**Searching crystals that contain magnesium for a given band gap**

Target: a band gap of 1.70 eV, with a tolerance of 0.08 eV, from a pool of 8 crystals that contain magnesium. We calculate candidates one by one with PBEsol in GPAW 26.7.0.

Here is the mean nearest-neighbour distance of each candidate, as found in earlier calculations.

| candidate | mean nearest-neighbour distance (Å) |
|---|---|
| MgGeSe3 (R3c) | 2.502 |
| Y2MgAlIr2 (Pmma) | 2.755 |
| MgZn3SeS3 (P3m1) | 2.345 |
| Mg2Cd2Te2SeS (Pmm2) | 2.598 |
| MgZn3S4 (I-42m) | 2.338 |
| BaMg2As2 (P-3m1) | 2.826 |
| MgIn2O4 (spinel) | 2.076 |
| MgV3Cu3Pd (P4mm) | 2.576 |

For crystals that contain magnesium, earlier results point to a pattern: when the mean nearest-neighbour distance is larger, the band gap is mostly smaller. We choose candidates with that in mind.

For MgIn2O4, the first candidate, the band gap is 1.92 eV.

Since that is too high, we choose MgZn3SeS3, with a larger mean nearest-neighbour distance of 2.345 Å, and obtain 1.79 eV.

Fit a straight line to the last two results and the target falls at a mean nearest-neighbour distance of roughly 2.531 Å. We take MgGeSe3, with 2.502 Å, and get 0.16 eV.

So here is where the search ends. Going by the results so far and the rule we searched with, the crystal we want should have a mean nearest-neighbour distance between 2.345 Å and 2.502 Å. None of the untried candidates falls in that window. The closest we got was MgZn3SeS3, at 1.79 eV.